## A search of crystals that contain cadmium by density

The goal is to find which of 12 crystals that contain cadmium has a density of 5.62 g/cm³, within 0.07 g/cm³. The density is calculated with Stillinger-Weber in LAMMPS 22 Jul 2025, one candidate at a time.

For all candidates, the mean atomic mass is already available. The following table lists it.

| candidate | mean atomic mass (u) |
|---|---|
| Cd4Hg2Se3S3 (P3m1) | 98.7 |
| Cd2Hg3Te3Se2 (Imm2) | 136.7 |
| ZnCd3Se4 (Pmc2_1) | 89.8 |
| Zn2Cd2Te3Se (R3m) | 102.2 |
| Cd3Hg4Se3S4 (R3m) | 107.5 |
| ZnCd2Se3 (I-4m2) | 87.9 |
| Cd5TeSe4 (I-4m2) | 100.6 |
| HgCdSe2 (Cm) | 117.7 |
| ZnCd3Se2S2 (R3m) | 78.1 |
| Zn2Cd3TeSeS3 (P1) | 77.1 |
| ZnCd3HgSe5 (Cm) | 99.8 |
| ZnCd2HgTe4 (I-4) | 125.1 |

Among crystals that contain cadmium, a higher mean atomic mass mostly goes with a higher density. This is known from earlier results. It helps us choose the next candidate. The search begins with Zn2Cd2Te3Se. Its density is 5.75 g/cm³. This is too high. The next choice is ZnCd3HgSe5, which has a lower mean atomic mass of 99.8 u. Its result is 6.20 g/cm³. Against the rule of thumb, ZnCd3HgSe5 moved the result away from the target. This shows that the mean atomic mass is not all that counts. The search is not finished yet. Since the value is too high, the search moves to a lower mean atomic mass. The next candidate is ZnCd2Se3, with 87.9 u. It gives 5.62 g/cm³. The result lies within the tolerance. This crystal is the answer, found after three runs.